The goal is a density of 6.98 g/cm³ for V6As5P (P-62m), within 0.01 g/cm³. We look for the pressure that gives it. The runs use PBEsol in VASP. Nothing between the listed points is computed. The available settings are 0, 1.5, 3 and 6 GPa.

The search begins at 0 GPa, which gives 6.85 g/cm³. Right now we are too low. From physics, pressure raises the density. So the next run should use 1.5 GPa. That run gives 6.92 g/cm³.

Draw a straight line through the last two runs. It hits the target at about 2.8 GPa. The nearest setting we can use is 3 GPa, and it gives 6.99 g/cm³. This is close enough to 6.98 g/cm³. We are done, after three runs.